**Screening single layers for a target ionisation energy**

This search covers 12 single layers. The target is an ionisation energy of 9.06 eV, within 0.10 eV. HSE06@PBE calculations in GPAW are run for one candidate at a time. Before these calculations, all structures had been relaxed with PBE. Earlier calculations give the band gap for every candidate. The following table lists them.

| candidate | band gap (eV) |
|---|---|
| CdCl2 | 5.179 |
| CdI2 | 3.351 |
| SnS | 1.989 |
| Zn3SiGe2Cl18 | 3.769 |
| Bi2Se2O | 1.501 |
| CaZnH4O4 | 4.684 |
| AlInCdSe4 | 1.205 |
| SiGeSn2Se4S4 | 0.992 |
| Y2S3 | 3.600 |
| PbSb2Te4 | 1.157 |
| Ge2IN | 1.413 |
| GeBiSbTe3Se | 1.142 |

Within single layers, the band gaps and ionisation energies from earlier results mostly rise together. A larger band gap thus points to a higher ionisation energy. This guides which candidate is tried next. We start with SnS. The calculation gives 4.96 eV. The value is below the target. The next candidate needs a larger band gap. CdCl2 has 5.179 eV and gives 9.01 eV. This crystal meets the requirement. The search ends after two runs.